### Search over biaxial strain in the (001) plane for a wanted density of InAlN2 (Pmc2_1)

Calculations with PBE in VASP 6.6.1 were used to find the biaxial strain in the (001) plane at which InAlN2 (Pmc2_1) has a density of 5.357 g/cm³, within 0.010 g/cm³. The settings at which runs are possible are limited to 0, +0.8, +1.6 and +2.4 %.

The first run, at 0 %, gave 5.382 g/cm³. The run so far gave a value that is too high, and stretching a crystal usually lowers its density. This points towards +0.8 %, which was run next and gave 5.322 g/cm³. Neither 0 % nor +0.8 % gives a result within the tolerance, although the target of 5.357 g/cm³ lies between their results and no available setting lies between them. The closest value, 5.382 g/cm³, was obtained with 0 %. The target would be reached at about +0.33 % on a straight line between the two.